**Crystals with the half-Heusler structure: identification of a crystal with a specified mean nearest-neighbour distance**

Target: mean nearest-neighbour distance of 3.00 Å, within 0.03 Å, among 10 crystals with the half-Heusler structure. Method TM, program VASP, one candidate per run.

Already available for all candidates is the mean atomic mass:

```
candidate  mean atomic mass (u)
LiTlC                        74
LiAlC                        15
InNiSn                       97
MgAuSb                      114
LiGaC                        30
PtSiGe                       99
MgInSb                       87
LiMgSb                       51
LiInC                        45
MgScGa                       46
```

In earlier results for crystals with the half-Heusler structure, the mean nearest-neighbour distance is mostly larger where the mean atomic mass is higher. This was taken as a guide for the search among crystals with the half-Heusler structure. For LiMgSb, taken first, the mean nearest-neighbour distance is found to be 2.71 Å. Too low. Next is MgInSb, whose mean atomic mass is higher (87 u). Result: 3.02 Å. MgInSb gives 3.02 Å, which is accepted.